## Search among crystals of the WC type for a given degree of spin polarisation near the Fermi level

Target: a degree of spin polarisation near the Fermi level of 29 % within 2 %, among 9 crystals of the WC type. Each candidate is calculated in turn with PBEsol in SIESTA. The volume per atom of the candidates, from earlier calculations:

| candidate | volume per atom (Å³) |
|---|---|
| CoPt | 13.1 |
| FePt | 13.5 |
| FeCu | 11.2 |
| NiPd | 12.7 |
| TiN | 9.6 |
| CoAg | 13.8 |
| CoCu | 10.9 |
| FeNi | 10.7 |
| NiPt | 13.1 |

For crystals of the WC type, earlier results link a larger volume per atom mostly to a higher degree of spin polarisation near the Fermi level. The choice of candidates follows this. NiPt first. Its degree of spin polarisation near the Fermi level comes out as 76 %. The value is above the target, so the next candidate has a smaller volume per atom. This is TiN (9.6 Å³), which gives 29 %. This crystal is the one looked for, and the search ends here.